# Finding the strain along [111] under uniaxial stress at which TiNiSi (half-Heusler) reaches a target minimum optical phonon frequency

The task is to find the strain along [111] under uniaxial stress at which TiNiSi (half-Heusler) has a minimum optical phonon frequency of 293.75 cm⁻¹, to within 0.10 cm⁻¹. Calculations with PBE, performed in VASP, provide the answer. The setup permits calculations at -0.8, 0, +0.8 and +1.6 %, and no other values can be chosen.

At 0 %, the calculation yields 293.50 cm⁻¹. This is too low. Since a single run does not show in which direction to proceed, a second run is made at +1.6 %. It gives 282.27 cm⁻¹.

Since the previous step led away from the target, the next calculation is made at -0.8 %, with the result 293.82 cm⁻¹. This result lies within the tolerance of the target, and the search ends here.